The aim is to find the biaxial strain in the (010) plane that brings the volume per atom of OsB2 (Pmmn) to 9.33 Å³ within 0.02 Å³. We calculate this with PBEsol in GPAW. We compute this quantity only at -1.2, 0, +1.2 and +2.4 %.

The first run, at 0 %, gives 9.03 Å³. So far the value is too low. The known trend that stretching a crystal usually gives it more volume points toward +1.2 %, and the run there produces 9.18 Å³. The straight line through the two most recent points crosses the target at roughly +2.4 %. Running at +2.4 %, as close as the settings allow, gives 9.32 Å³. The result meets the tolerance, and no further runs are needed.

For reference, the table below gives each run in chronological order.

```
strain (%)	volume per atom (Å³)
0	9.03
1.2	9.18
2.4	9.32
```